The goal was to identify which of 9 crystals that contain zinc has an effective electron mass of 0.25 mₑ to within 0.01 mₑ. For this purpose, the effective electron mass was calculated with PBE in Quantum ESPRESSO, one candidate after another. Earlier calculations provide the band gap for each candidate, and these values are collected in the following table.

| candidate | structure | band gap (eV) |
|---|---|---|
| MgZnGa4O8 | F-43m | 2.70 |
| ZnAgP2HO7 | P-1 | 2.63 |
| MgZnSi2O6 | R3 | 4.37 |
| LiZnP | half-Heusler | 1.34 |
| ZnS | zinc blende | 2.01 |
| MgZn4S5 | R3m | 2.16 |
| ZnCdHgS3 | Cm | 0.60 |
| HfZnF6 | Fm-3m | 6.20 |
| Zn4TeSeS2 | Cm | 0.92 |

Earlier results for crystals that contain zinc link a larger band gap to a larger effective electron mass in most cases, and this tendency served as a guide in choosing among them.

The search started with HfZnF6, whose effective electron mass comes out as 0.59 mₑ. As the value lies above the target, the search continued with MgZnGa4O8, which has a smaller band gap of 2.70 eV and gives 0.25 mₑ. The crystal thus meets the target of 0.25 mₑ within the tolerance and is the one the search was aimed at.